# Worked example: which of the crystals of three elements has the wanted electronic permittivity

The task is to find, among 9 crystals of three elements, a crystal with an electronic permittivity of 8.351, within 0.200. The electronic permittivity is computed for one candidate after another, using PBE in the unnamed code. For each candidate, the band gap is known from earlier work. We list them here.

```json
[
  {"candidate": "Sc4In3N7", "structure": "C2/m", "band gap (eV)": 1.427},
  {"candidate": "KInSe2", "structure": "I-42d", "band gap (eV)": 1.410},
  {"candidate": "SnPbCl4", "structure": "Pmn2_1", "band gap (eV)": 3.210},
  {"candidate": "Al3BN4", "structure": "P-43m", "band gap (eV)": 3.366},
  {"candidate": "Na4LiBr5", "structure": "I4/mmm", "band gap (eV)": 4.065},
  {"candidate": "HfSi2N4", "structure": "I-42d", "band gap (eV)": 2.934},
  {"candidate": "Na3CuCl4", "structure": "P-43m", "band gap (eV)": 1.792},
  {"candidate": "Rb2SiF6", "structure": "Fm-3m", "band gap (eV)": 6.952},
  {"candidate": "SiSnC2", "structure": "P6_3mc", "band gap (eV)": 1.131}
]
```

For crystals of three elements, earlier results link the band gap to the electronic permittivity. A larger band gap mostly comes with a lower electronic permittivity. The search follows this trend.

First we take Na3CuCl4. Its electronic permittivity is 2.525. The result falls short of the target. The next candidate should have a smaller band gap. We take SiSnC2, whose band gap is 1.131 eV, and obtain 8.455. This lies within the tolerance. The search therefore stops at this crystal.